Calculations with MACE-MPA-0 in MACE were run for ScRuP (P-62m) to find the share of Sc replaced by Zr giving a volume per atom of 15.305 Å³, within 0.010 Å³. Runs could be carried out only at 0, 33.3, 66.7 and 100 %.

A first run was made at 33.3 %. It gave 15.211 Å³. This came out too low, but one run alone did not show the direction, so a second run followed at 0 %, giving 15.094 Å³.

A linear estimate from the last two runs put the target at about 60 %, so we ran at 66.7 %, the closest setting available. It gave 15.301 Å³. This was within the tolerance, and the search ended there.